The aim is to find the thickness of a film with (010) faces at which the surface energy of TaNbGa6 (C2/m) reaches 1.625 J/m² within 0.006 J/m². Each run uses PET-OMAD-S in UPET. Only the settings 3.8, 5.7, 7.7 and 9.6 Å are available for calculation.

The first run, at 5.7 Å, gives 1.593 J/m². This value is too low. One run does not show which way to move, so a second run is made at 9.6 Å. It gives 1.504 J/m². The last step was in the wrong direction. Going the other way, the run at 3.8 Å gives 1.622 J/m². This is within the tolerance. The search is complete.